Finding the pressure at which Sc4Ga3BN8 (Pm) reaches a target lattice parameter a

We determine at what pressure the lattice parameter a of Sc4Ga3BN8 (Pm) comes to 5.863 Å within a tolerance of 0.002 Å. The calculations are carried out with PBE in VASP. Runs are available at 0, 1.5, 3 and 6 GPa and at no other setting.

The search opens with a run at 0 GPa, which gives 5.904 Å.
As the current result is too high and pressure usually shortens the lattice parameters, the search continues on the side this indicates, with 1.5 GPa. That run gives 5.891 Å.
A straight line through the last two runs reaches the target at about 4.7 GPa. The nearest available setting is 6 GPa, and there the calculation gives 5.864 Å.
The result therefore agrees with the target of 5.863 Å within the tolerance, and no further runs are needed.